Search of crystals that contain strontium for a specified value of Young's modulus

The aim is to identify which of 8 crystals that contain strontium has a Young's modulus of 241.36 GPa, within 9.00 GPa. The Young's modulus is calculated for one candidate at a time, using AM05 in SIESTA. Values of the formation energy from earlier calculations are available for each candidate and are shown in the table below.

| candidate | structure | formation energy (eV/atom) |
|---|---|---|
| BaSr2Nb3O9 | P-3m1 | -3.048 |
| SrMg2N2 | P4mm | -0.781 |
| SrCaO2 | R-3m | -2.941 |
| SrCu2S2 | I4/mmm | -0.955 |
| Sr2TiSnO6 | Fm-3m | -2.761 |
| SrO | rock salt | -2.871 |
| SrLa | WC type | 0.108 |
| SrLa | R-3m | 0.111 |

Among crystals that contain strontium, a higher formation energy has mostly been found together with a lower Young's modulus in earlier results, and the search is directed accordingly.

The search begins with SrCaO2. Its Young's modulus is calculated to be 165.57 GPa. Since the result falls short of the target, the next candidate should have a lower formation energy. BaSr2Nb3O9, at -3.048 eV/atom, is selected and yields 245.64 GPa. This is the crystal that was sought, and the search concludes here.